This section looks for the strain along [001] under uniaxial stress at which the uniaxial stress of CoPt2Rh (C2/m) comes to -3.556 GPa (to within 0.600 GPa). The calculations use PBEsol in the unnamed code. Runs are possible at -2, -1, +1 and +2 % and at no other settings.

A first calculation at +1 % yields 3.144 GPa. So far the result is too high. Given that more stretching needs more tensile stress, the setting on the side indicated is -1 %, and it yields -3.392 GPa. The result falls within the tolerance, so no further runs are needed. In all, two runs were made.